### Setting the density of BiSb (R3m) through adjustment of the biaxial strain in the (11-20) plane

For BiSb (R3m), the biaxial strain in the (11-20) plane is sought at which the density equals 8.19 g/cm³ within 0.03 g/cm³. The search uses PBEsol as implemented in VASP. Calculations can be run only at the following settings: 0, +1.5, +3 and +4.5 %.

Run one is made at +4.5 % and gives 8.00 g/cm³.

The value so far is too low. Since stretching a crystal usually lowers its density, the next setting lies on the side this indicates, and +3 % gives 8.17 g/cm³. The result is within tolerance, which concludes the search.